# Finding a crystal with a set electron affinity among films with (100) faces that contain oxygen

Among 10 films with (100) faces that contain oxygen, we look for one with an electron affinity of 4.552 eV within 0.080 eV. LDA calculations in CP2K handle one candidate after the other. The calculations start from structures already relaxed with PBEsol.

The following table lists the band gap for each candidate, taken from earlier calculations.

| candidate | crystal structure | film | band gap (eV) |
|---|---|---|---|
| SiGeN2O(100) | P2_1 | 4.8 Å | 2.75 |
| SnO2(100) | rutile | 11.9 Å | 1.29 |
| SiGeO4(100) | Pmn2_1 | 8.3 Å | 1.00 |
| Zr3S2O4(100) | – | 8 Å, S at the surface | 1.21 |
| ZrTiO4(100) | C2/m | 18.2 Å | 3.22 |
| TiO2(100) | P4_2/mnm | 11.5 Å | 1.97 |
| Ga3InO6(100) | – | 12 Å, In at the surface | 2.04 |
| ScAlO3(100) | C2/m | 18.5 Å | 4.06 |
| Mg4ZnO5(100) | C2/m | 4.3 Å | 0.37 |
| ScInO3(100) | C2/m | 11.5 Å | 1.94 |

Earlier results for films with (100) faces that contain oxygen show that those with a larger band gap mostly have a smaller electron affinity. This guides the choice among the candidates.

The search begins with Ga3InO6(100), which gives 5.137 eV.

Too high, so we choose SiGeN2O(100), whose band gap is larger at 2.75 eV. Its result is 4.544 eV.

That matches the target of 4.552 eV within the tolerance, and the search ends after two runs.